For SnO2 (rutile), the strain along [001] under uniaxial stress required for a minimum direct gap of 0.897 eV within 0.007 eV is located by successive PBEsol runs in VASP. Calculations are available only at the following settings: -1, -0.5, 0, +0.5 and +1 %.

An initial run at 0 % gives 0.876 eV. Since the value is too low and its dependence on the setting is unknown, a second point at −0.5 % is calculated: 0.911 eV. The target of 0.897 eV falls between the results of the adjacent settings −0.5 % and 0 %, and neither result lies within the tolerance, so no setting qualifies. The best available is −0.5 %, giving 0.911 eV. Interpolating linearly gives an estimate of about −0.30 %.